This memo describes a search for the share of Cd replaced by Hg at which CdTe (zinc blende) has a density of 6.71 g/cm³, within 0.10 g/cm³. Each run is a calculation with PBE+D3 in CP2K. Runs are possible at 0, 25, 50, 75 and 100 % and at no other setting.

A first run at 0 % gives 5.67 g/cm³. The starting setting sat at the edge of what is available, and the value it produced is too low. That leaves only settings on one side. Running 50 % next gives 6.65 g/cm³. The value falls within the tolerance of the target, which completes the search in two runs.